We now use VASP 6.6.1 and PBEsol to find out at what strain along [010] under uniaxial stress the minimum direct gap of Pb2TeSeO6 (Pm) comes to 2.677 eV, allowing a tolerance of 0.008 eV. Runs are possible at -3, -2, -1 and 0 %, and at no other settings in between or beyond these.

At 0 %, the first run comes out at 2.508 eV. Our first run sat at one end of the range of settings, and the value it gave was too low. The only way forward is towards the other end, so we try −1 % next and obtain 2.570 eV.

If we draw a straight line through the last two results, it meets the target at roughly −2.7 %. We therefore run at −3 %, the closest available setting, and get 2.674 eV. This is within the tolerance, so the search ends here.